The question: at which number of layers does the band gap of MoSe2 (P6_3/mmc) reach 0.87 eV, within 0.03 eV? We answer it with PBE calculations in PySCF. Before these calculations, the structures had been relaxed with PBE+D3(BJ). The setting is limited to a fixed set. It can take 1, 2, 3 and 4 layers, and nothing in between.

The search begins at 2 layers, where the value is 1.11 eV. The result lies above the target. To see which way to move, we run at 4 layers. The value there is 0.86 eV. The result lies within the tolerance, so the search is over.